Matching a target minimum direct gap across crystals of space group I-4

Which of 11 crystals of space group I-4 has a minimum direct gap of 3.37 eV, within 0.10 eV? We calculate the minimum direct gap one candidate at a time with mBJ in VASP 6.6.1. We relax the crystal structures with PBE before these calculations.

We start from the mean atomic mass, already known for all candidates:

```
candidate   mean atomic mass (u)
YNbSi2O8                      30
Al2CdTe4                      97
Ga2CdTe4                     109
SiGeSn2O8                     39
ZrHfTi2O8                     41
GaAuGeSe4                     94
Hf2SiGeO8                     49
Cu2HgSiTe4                   108
Cu2HgSiSe4                    84
GaInCu2Se4                    78
In2CdTe4                     122
```

Among crystals of space group I-4, a higher mean atomic mass mostly goes with a smaller minimum direct gap, according to earlier results. This guides which candidate we try.

For Al2CdTe4, the first candidate, we get 2.37 eV. The result is too low. Next comes Cu2HgSiSe4, whose mean atomic mass is lower at 84 u, and it yields 0.69 eV. Cu2HgSiSe4 moves the result away from the target, which shows the limits of the mean atomic mass as a guide. Since the value is too low, we try SiGeSn2O8, which has a lower mean atomic mass (39 u). It gives 2.99 eV. From the last two points, a straight line gave about 32 u for the mean atomic mass at the target. YNbSi2O8, with 30 u, was nearest among those left and gave 3.41 eV. This is the crystal we look for, and no further candidates are needed.